The aim is to find the pressure that gives Na (bcc) a lattice parameter a of 3.9566 Å, within 0.0200 Å. This is worked out with a series of calculations using PET-OMat-S in UPET 0.3.1. Results can be obtained for 0, 2, 4 and 6 GPa and nothing in between.

A first calculation at 0 GPa yields 4.1959 Å.

The value so far is too high. Since pressure usually shortens the lattice parameters, the next setting to try is 2 GPa, which gives 3.9491 Å. That is close enough, and the search ends.